### Biaxial strain in the (10-10) plane as a control on the volume per atom of HfZn2SnO6 (R3)

Using PBE in the unnamed code, we look for the biaxial strain in the (10-10) plane that brings the volume per atom of HfZn2SnO6 (R3) to 11.87 Å³, within 0.03 Å³. Here the calculation accepts only a few settings, namely -1.6, -0.8, 0, +0.8 and +1.6 %.

The first run, at +1.6 %, gives 12.14 Å³. The last value is too high, and stretching a crystal usually gives it more volume. So we step to +0.8 %, where the calculation returns 12.01 Å³. A straight line through the last two runs reaches the target at about -0.06 %. The nearest available setting is 0 %, which gives 11.86 Å³. This result meets the target within the tolerance, and the search ends.